Which of 11 films that contain tin has an electron affinity of 4.9 eV, within 0.1 eV? The electron affinity is calculated for one candidate at a time with PBEsol in VASP 6.6.1. The mean nearest-neighbour distances of the candidates come from earlier calculations. They are as follows.

| candidate | crystal structure | film | mean nearest-neighbour distance (Å) |
|---|---|---|---|
| Ge3Sn2O10(001) | – | 7 Å, Sn at the surface | 1.908 |
| SnPb2TeSe2(010) | Imm2 | 6.2 Å | 2.832 |
| SnPbTe2(11-20) | R-3m | 4.5 Å | 2.958 |
| SnO2(0001) | P3_221 | 10.4 Å | 1.946 |
| SnPb4Te4Se(11-20) | R3m | 9.1 Å | 2.964 |
| SnPb2Te2Se(10-10) | P-3m1 | 7.7 Å | 2.932 |
| Sn3Te2Se(11-20) | P-3m1 | 8.7 Å | 2.867 |
| Mg2Sn(110) | antifluorite | 9.5 Å | 2.881 |
| CdSnO3(0001) | R-3 | 5.0 Å | 2.084 |
| HfSnS4(110) | Imma | 10.2 Å | 2.444 |
| SnS(110) | Pnma | 3.8 Å | 2.603 |

Earlier results for films that contain tin show that a larger mean nearest-neighbour distance mostly goes with a smaller electron affinity. This guides the choice of candidates. Starting with SnPbTe2(11-20) gives 3.7 eV. This is too low. A crystal with a smaller mean nearest-neighbour distance is next: HfSnS4(110), with 2.444 Å. It gives 5.1 eV. A straight line through the last two results puts the target at a mean nearest-neighbour distance of about 2.517 Å. Of the candidates left, SnS(110) comes nearest, with 2.603 Å. It gives 4.3 eV. This search ends with no crystal found. It used three runs. The wanted mean nearest-neighbour distance is expected between 2.444 Å and 2.603 Å, based on the results and the search rule. The candidates not yet computed all fall outside that range. The best result is 5.1 eV, obtained for HfSnS4(110).